Finding the pressure that gives VC (rock salt) a target density

At which pressure does the density of VC (rock salt) come to 6.123 g/cm³, within 0.010 g/cm³? This is determined here with LDA calculations carried out in VASP. Only the settings 0, 3, 6 and 12 GPa are available for the runs.

Starting at 0 GPa, the calculation returns 6.071 g/cm³.

So far the value is too low. Since pressure raises the density, the next setting should lie on the side that corrects this, and 3 GPa was chosen. It gave 6.123 g/cm³. This result lies close enough to the target, so no further runs are needed.